Searching crystals that contain phosphorus for a target effective electron mass

Which of 12 crystals that contain phosphorus has an effective electron mass of 0.330 mₑ, within 0.020 mₑ? We calculated the effective electron mass with PBE+D3(BJ) in VASP, one candidate at a time.

Earlier calculations give the band gap of every candidate. These values are listed below.

| candidate | band gap (eV) |
|---|---|
| ZnAl2P2I2 (Fmm2) | 0.767 |
| Al2B4P3N3 (Amm2) | 0.434 |
| As4P3Br3 (Cm) | 0.399 |
| Al2B4PN5 (Amm2) | 0.975 |
| As4P3Cl3 (Pc) | 0.733 |
| In2PCl (R3m) | 1.215 |
| SiPCl (Ima2) | 1.396 |
| Al2AsPSe4S4 (P2) | 1.310 |
| B6PN5 (P-6m2) | 0.480 |
| ZrHfP2Cl2 (Pm) | 1.732 |
| GaB5PN5 (Amm2) | 0.547 |
| GaBP2 (R3m) | 0.371 |

Earlier results for crystals that contain phosphorus show that those with a larger band gap mostly have a larger effective electron mass. We used this to guide the choice.

The first calculation, for As4P3Cl3, gives 0.526 mₑ.

The result exceeds the target. GaBP2, with its smaller band gap of 0.371 eV, gives 0.319 mₑ.

It is therefore the crystal we were looking for. The search took two runs.